Task: find which of 12 crystals that contain platinum had an elastic constant C44 of 62 GPa, within 6 GPa. The elastic constant C44 was calculated with PBEsol in VASP, one candidate at a time. Known from previous calculations, the volume per atom of the candidates was as follows.

| candidate | structure | volume per atom (Å³) |
|---|---|---|
| Al5Ni4Pt | P4/mmm | 12.246 |
| K2PtCl4 | P4/mmm | 28.522 |
| LiAl2Pt | Heusler | 13.751 |
| K2PtI4 | P4/mmm | 41.025 |
| CdPtS2 | P4/mmm | 17.331 |
| NiCu2Pt | I4/mmm | 12.099 |
| NiPt2Ru | P4/mmm | 13.521 |
| Mn3Pt | Cu3Au type | 11.584 |
| LiAgPtSn | F-43m | 16.332 |
| Cu2Pt3 | P-3m1 | 14.646 |
| LiInPt2 | P4/mmm | 15.251 |
| Ti4PdPt3Ge4 | P-43m | 17.204 |

Previous results for crystals that contain platinum had shown that the elastic constant C44 was mostly lower where the volume per atom was larger. This was used to pick candidates. First candidate: K2PtI4. Its elastic constant C44 came out as 4 GPa. To bring the value up toward the target, a smaller volume per atom was tried: K2PtCl4, at 28.522 Å³, which gave 7 GPa. The last result was below the target. Next was CdPtS2, chosen for its smaller volume per atom of 17.331 Å³, and it gave 20 GPa. Result too low. Moved to a smaller volume per atom with Al5Ni4Pt (12.246 Å³): 116 GPa. From a straight line through the last two points, the target lay at a volume per atom of about 15.106 Å³. LiInPt2, at 15.251 Å³, was the closest match left, and it gave 77 GPa. A straight line through the last two results put the target at a volume per atom of about 16.407 Å³. Of those left, LiAgPtSn came nearest (16.332 Å³) and gave 60 GPa. Its result lay within the tolerance, so this was the crystal looked for. The search ended after six runs.